Selection of yttrium-doped crystals that contain oxygen by change in volume per atom

This entry searches 8 yttrium-doped crystals that contain oxygen for a change in volume per atom of -3.237 %, within 0.200 %. Each candidate is calculated in turn with PET-OMat-S+D3(BJ) in UPET.

For each candidate, the distance to the site's neighbours is known from earlier calculations. The values follow.

```
candidate  crystal structure                     defect  mean distance to neighbours (Å)
Sr2ZrHfO6               I4/m  Y-doped, cell of 30 atoms                             2.59
LaCO                    C2/m  Y-doped, cell of 24 atoms                             2.31
Zr3HfO8                 Pmm2  Y-doped, cell of 24 atoms                             2.25
ZrHf3O8                P-42m  Y-doped, cell of 48 atoms                             2.22
LaCuO2                  R-3m  Y-doped, cell of 32 atoms                             2.31
LaNbO4                  C2/c  Y-doped, cell of 24 atoms                             2.39
ZrO2                P4_2/nmc  Y-doped, cell of 24 atoms                             2.28
La2O3                  P-3m1  Y-doped, cell of 30 atoms                             2.42
```

The choice is guided by earlier results for yttrium-doped crystals that contain oxygen. In these, a larger distance to the site's neighbours mostly comes with a smaller change in volume per atom.

The search starts with Y-doped LaCuO2. The result is -1.866 %. This is too high. A crystal with a larger distance to the site's neighbours is next: Y-doped LaNbO4, with 2.39 Å. It gives -3.173 %. That is close enough to -3.237 %. This crystal is the one looked for.